The aim here is to find at which strain along [001] under uniaxial stress the mean nearest-neighbour distance of LaMg (CsCl type) comes to 3.3871 Å, within 0.0005 Å. I answer this with PBEsol calculations in VASP. Calculations can be carried out only at the following settings: -2, -1, 0, +1 and +2 %.

My first run used 0 % and gave a value of 3.3844 Å.

Given that stretching a crystal usually moves its atoms apart, and that the value so far was too low, the appropriate next setting was +1 %. At this setting I found 3.3870 Å.

I consider the search complete at +1 %, where I obtain 3.3870 Å. In all, it required two runs.